ZnS (R3m): setting the band gap by changing the biaxial strain in the (0001) plane

The target is a band gap of 1.970 eV for ZnS (R3m), with a tolerance of 0.040 eV. The biaxial strain in the (0001) plane is varied, and each setting is calculated with LDA in SIESTA. Only the values 0, +1.5, +3 and +4.5 % can be sampled in the calculations.

At 0 %, the first run gives 2.407 eV. Run one used the outermost setting, and the value came out too high. The remaining settings are all on one side. The search moved to +1.5 %. This run gave 2.243 eV.

A straight line through the last two runs reaches the target at about +4.0 %. The nearest available setting is +4.5 %, which gives 1.861 eV. A linear estimate from the last two runs puts the target near +3.6 %. The closest setting is +3 %. It gives 2.047 eV. We found no setting that fits. +3 % and +4.5 % are neighbouring settings, and their results bracket the target of 1.970 eV. Both fall outside the tolerance. +3 % gives the closest value, 2.047 eV. A straight line between the two results meets the target at about +3.6 %.